The task is to pick, from 11 crystals of space group R3m, a crystal whose longitudinal speed of sound is 9.0 km/s, give or take 0.2 km/s. Each candidate is calculated in turn with SevenNet-l3i5, using SevenNet.

We already know the mean atomic mass of every candidate. It is shown in the table below.

```
candidate  mean atomic mass (u)
Al2CO                     20.49
RuBiO3                    71.61
ZrSnO3                    51.59
Ti5AlSiC3                 33.04
Sc2ZnO4                   31.33
InBSb2                    92.29
Al2Cu2Ag                  57.79
AlIn4N5                   55.63
Mg3Zn4O7                  31.89
InAg2AuPd                126.79
TiWCN                     64.43
```

Let us use what is already known about crystals of space group R3m. For these crystals, earlier results show that a higher mean atomic mass mostly comes with a lower longitudinal speed of sound, and this helps us decide which candidate to try.

We start with ZrSnO3, whose longitudinal speed of sound comes out as 5.4 km/s.

Since the value is too low, a crystal with a lower mean atomic mass is chosen next. This is Al2CO, with 20.49 u, and it gives 8.9 km/s.

This falls within the tolerance, so the search is complete after two runs, and this crystal is our answer.